# How we picked a crystal by its Young's modulus from crystals that contain cobalt

We had 11 crystals that contain cobalt and wanted one with a Young's modulus of 157.3 GPa, give or take 2.0 GPa. Each candidate took its own PET-OMat-S calculation in UPET, one after the other.

Earlier calculations had already given us the volume per atom of all the candidates. They are listed here.

| candidate | structure | volume per atom (Å³) |
|---|---|---|
| Co3O4 | Fd-3m | 9.626 |
| ZrCoSi2 | P4/mmm | 14.297 |
| CoNi4Si10 | Immm | 13.144 |
| Co2PdRuSi8 | R3m | 14.243 |
| Fe2CoNi | Cmmm | 11.236 |
| Co3AuSn4 | C2/m | 18.536 |
| Co3PtSi8 | Pmmm | 13.661 |
| CoCu | P4/mmm | 11.406 |
| TiAlCoAg | Pmmm | 14.759 |
| LuCo2GeSn | I4mm | 17.309 |
| AlCo2Cu2 | Imm2 | 11.778 |

Among crystals that contain cobalt, earlier results showed a larger volume per atom mostly going with a lower Young's modulus, and that guided which candidate we picked. We picked LuCo2GeSn to start with, and it came out at 125.4 GPa. That was too low, so the next crystal had a smaller volume per atom. It was Co2PdRuSi8, with 14.243 Å³, and it gave 116.8 GPa. Co2PdRuSi8 broke the rule of thumb and moved away from the target, so more than volume per atom was at play. The search went on. With the result below the target, we chose Co3O4, which had a smaller volume per atom at 9.626 Å³, and got 202.2 GPa. Joining the last two results with a straight line, we put the target at a volume per atom of roughly 12.053 Å³. We took AlCo2Cu2, the closest one left at 11.778 Å³, and got 156.5 GPa. So this was the crystal we had been looking for.